For In6TeSe4S (Cm), I searched for the biaxial strain in the (001) plane that gives a band gap of 0.995 eV, within 0.020 eV. The runs used optB88-vdW in CP2K 2026.2. The structures were not relaxed with the method used here. That step was done with PBE+D3(BJ). Any run would have to use one of -3.6, -2.4, -1.2 and 0 %.

At 0 %, the first result is 0.601 eV. My first run sat at the very end of the available settings. Its value came out too low. So the search can only move in one direction. I ran -1.2 % next. The result is 0.797 eV. A linear estimate through the last two runs points to about -2.4 %. -2.4 % is the nearest setting available, and it gives 0.946 eV. The change went the right way but fell short. Going on to -3.6 % gives 0.989 eV. That is close enough to the target of 0.995 eV, and I stopped there.